Goal: a mean nearest-neighbour distance of 2.6253 Å, within 0.0400 Å, among 12 crystals that contain indium. Candidates are calculated singly with SevenNet-l3i5 in SevenNet.

For all candidates, the mean atomic mass is known in advance:

```
candidate	mean atomic mass (u)
In2PdSn (P3m1)	113.69
ScGaInN3 (I4mm)	45.25
AlGa3In2N6 (P31m)	45.82
InNi2Re (Heusler)	104.60
Al3InPN3 (Pm)	33.60
AlInCu2S4 (I-4)	49.64
In4Sb3As (P3m1)	112.44
In4AsP3 (P3m1)	78.39
Al2GaInN4 (I-4)	36.82
ZnIn2GeO6 (R-3)	46.36
InSb (rock salt)	118.29
In2BN3 (P6_3mc)	47.08
```

Among crystals that contain indium, a higher mean atomic mass mostly goes with a larger mean nearest-neighbour distance, as earlier results show. The search uses this to pick candidates.

For the first candidate, In4Sb3As, the result is 2.7973 Å.

Above the target: the next choice is InNi2Re, with a lower mean atomic mass of 104.60 u, giving 2.6385 Å.

That meets the tolerance. The search ends here after two runs.